The question was at which share of In replaced by Al the lattice parameter b of In2O3 (C2/m) reached 3.21 Å, within 0.01 Å. It was answered with MACE-MPA-0 calculations in MACE 0.3.16. Runs were available for 0, 25, 50, 75 and 100 %, and only for these.

The run at 0 % came first and yielded 3.34 Å. With the first run at the end of the range and its value too high, only one direction was left to search. The run at 25 % followed and returned 3.22 Å. With this the target of 3.21 Å was met within the tolerance, and the search stopped.